With PBEsol in GPAW 26.7.0, the surface energy of 14 films with (001) faces is calculated in turn to find one within 0.09 J/m² of 1.06 J/m².

For each candidate, the mean nearest-neighbour distance is known from earlier calculations:

```
candidate	crystal structure	film	mean nearest-neighbour distance (Å)
Al4Ga(001)	C2/m	18.2 Å	2.790
Ti2N(001)	I4_1/amd	4.4 Å	2.079
BaS2(001)	Cmcm	15.0 Å	2.458
ScInN2(001)	I4_1/amd	4.5 Å	2.189
GeTe(001)	rock salt	4.3 Å	2.755
HfTiO4(001)	P2_1	5.0 Å	1.944
Rb2CuBr2Cl2(001)	Cmce	7.1 Å	2.585
ReTe2(001)	Pa-3	6.5 Å	2.678
AlN(001)	rock salt	4.0 Å	2.029
Ta(001)	Pm-3n	3.3 Å	2.540
CdO(001)	rock salt	21.2 Å	2.340
PbSe(001)	rock salt	15.4 Å	2.930
CdS(001)	rock salt	13.6 Å	2.659
InI(001)	Cmcm	11.7 Å	3.189
```

For films with (001) faces, earlier results link a larger mean nearest-neighbour distance to lower values of surface energy in most cases, which guides the choice of candidate. For InI(001), the first candidate, the surface energy is 0.19 J/m². The value is too low, so Al4Ga(001) is tried next for its smaller mean nearest-neighbour distance of 2.790 Å. It gives 1.05 J/m². Being close enough to 1.06 J/m², this crystal ends the search.